## Reaching a chosen ionisation energy in GaAs (zinc blende) by adjusting thickness of a film with (110) faces

The question here concerns GaAs (zinc blende): what thickness of a film with (110) faces brings its ionisation energy to 5.247 eV, give or take 0.005 eV? Calculations with HSE06@PBE, carried out in GPAW, provide the answer. The structures used here were not relaxed with the same method but had been relaxed beforehand with PBE. The settings available for the runs are limited to 6.1, 10.2, 14.2 and 18.3 Å.

We begin at 14.2 Å, where the calculation yields 5.256 eV. So far the value is above the target. To learn which way to go, we make a second run at 10.2 Å, and it returns 5.281 eV. Since the value moved away from the target, we reverse and try 18.3 Å, which gives 5.244 eV. This meets the target of 5.247 eV within the tolerance, and so the search is finished.